The biaxial strain in the (001) plane is sought at which the volume per atom of SbSeI (Pnma) comes to 32.868 Å³, to within 0.040 Å³. Runs use rev-vdW-DF2 with Quantum ESPRESSO. Calculations are available only at 0, +0.75, +1.5 and +2.25 %.

Starting at +1.5 %, the run gives 32.596 Å³.

So far the value is too low. It is known that stretching a crystal usually gives it more volume. Accordingly +2.25 % is tried next and yields 32.864 Å³.

This is within the tolerance of the target, and the search ends after two runs.